**In search of the right biaxial strain in the (0001) plane: the minimum direct gap of ZnCdSn2O6 (R3)**

At which biaxial strain in the (0001) plane does the minimum direct gap of ZnCdSn2O6 (R3) come to 3.75 eV, within 0.01 eV? I tried to answer this with PBE0@PBE calculations in GPAW 26.7.0. The geometries were relaxed beforehand, using PBEsol. I could only run the calculations at -0.5, 0, +0.5 and +1 %, so the answer has to come from those settings.

I began with 0 %, which gives 3.71 eV. The value is below the target. With only one point I cannot yet tell the direction, so my second run is at -0.5 %, giving 3.75 eV. Since this is within the tolerance, there was no need for another run.